**Which pressure gives MgZnHg2O4 (Pmmm) the wanted volume per atom**

To find the pressure at which MgZnHg2O4 (Pmmm) has a volume per atom of 12.33 Å³ (within 0.06 Å³), I ran MACE-MPA-0 calculations in MACE. Only 0, 4, 8 and 16 GPa are available as settings for the runs.

The first run, at 0 GPa, gives 13.05 Å³. So far the value is too high. The next setting follows from the fact that pressure lowers the volume per atom, which points to 4 GPa. Its result is 12.66 Å³. Drawing a straight line through the last two results gives roughly 7.4 GPa. The next run is at 8 GPa, the nearest available setting, and gives 12.33 Å³. This is close enough to 12.33 Å³, and the search ends after three runs.